We searched 13 crystals of space group P3m1 for a mean nearest-neighbour distance of 2.3771 Å within 0.0400 Å, calculating one candidate at a time with PBE in the unnamed code.

Each candidate with its known mean atomic mass:

<table>
<tr><th>candidate</th><th>mean atomic mass (u)</th></tr>
<tr><td>Ba2Ti3PbO9</td><td>51</td></tr>
<tr><td>HgSn2Te2Se</td><td>129</td></tr>
<tr><td>YAuS2</td><td>87</td></tr>
<tr><td>Al3CuPt</td><td>68</td></tr>
<tr><td>Mg2Pb2TeSe3</td><td>103</td></tr>
<tr><td>GeSn2Te2Se</td><td>107</td></tr>
<tr><td>Ga3InAs4</td><td>78</td></tr>
<tr><td>MgCd2CuO4</td><td>47</td></tr>
<tr><td>GaIn2As2P</td><td>80</td></tr>
<tr><td>ScAlP2</td><td>33</td></tr>
<tr><td>NbCr2CN2</td><td>39</td></tr>
<tr><td>Nb3VC2</td><td>59</td></tr>
<tr><td>MgCdTe2</td><td>98</td></tr>
</table>

For crystals of space group P3m1, earlier results mostly pair a higher mean atomic mass with a larger mean nearest-neighbour distance, and this guides the search. We start with Mg2Pb2TeSe3, which gives 2.7629 Å. Since the value is too high, we pick Al3CuPt with its lower mean atomic mass (68 u) and obtain 2.4926 Å. By a straight line through the last two results, the target lies at a mean atomic mass of about 53 u. The closest remaining crystal, Ba2Ti3PbO9 (51 u), gives 2.0355 Å. The last two results, joined by a straight line, suggest a mean atomic mass of roughly 64 u. The remaining candidate nearest to it, Nb3VC2 at 59 u, yields 2.1490 Å. No untried candidate has a mean atomic mass between 59 u and 68 u, the range indicated by the results and the search rule. The search therefore ends after four runs without a match, with Al3CuPt closest at 2.4926 Å.